# Looking among crystals that contain zirconium for a set mean nearest-neighbour distance

A mean nearest-neighbour distance of 2.8567 Å, to within 0.0300 Å, is wanted from among 12 crystals that contain zirconium. The mean nearest-neighbour distance is worked out in SIESTA with vdW-DF-cx, one crystal at a time.

The table lists the mean atomic mass of each candidate, which is already known.

| candidate | mean atomic mass (u) |
|---|---|
| ZrTiSn2S8 (P2/m) | 53 |
| Ba2ZrPbO6 (P4/mmm) | 67 |
| ZrHfO4 (Cmmm) | 56 |
| ZrHfO4 (R-3m) | 56 |
| Zr10AlSi6Sn (P-31m) | 68 |
| ZrTaTe4 (P2/m) | 130 |
| Li4ZrTiO6 (C2) | 22 |
| ZrPtSe4 (P2/m) | 100 |
| ZrSe2 (fluorite) | 83 |
| Zr2Ni (I4/mcm) | 80 |
| Zr10AlCd6Sn (P-31m) | 96 |
| LiZrAlPd (F-43m) | 58 |

In earlier results for crystals that contain zirconium, the mean nearest-neighbour distance was mostly larger where the mean atomic mass was higher. This rule, limited to crystals that contain zirconium, informs the selection.

The search starts with ZrHfO4 (R-3m), whose mean nearest-neighbour distance comes out at 2.1900 Å.

Below the target, so the search moves to a higher mean atomic mass. ZrPtSe4, with 100 u, gives 2.5962 Å.

Joining the last two points with a straight line gives a mean atomic mass near 128 u. ZrTaTe4, with 130 u, is nearest among the rest and gives 2.8339 Å.

Target met: ZrTaTe4 gives 2.8339 Å. The search took three runs.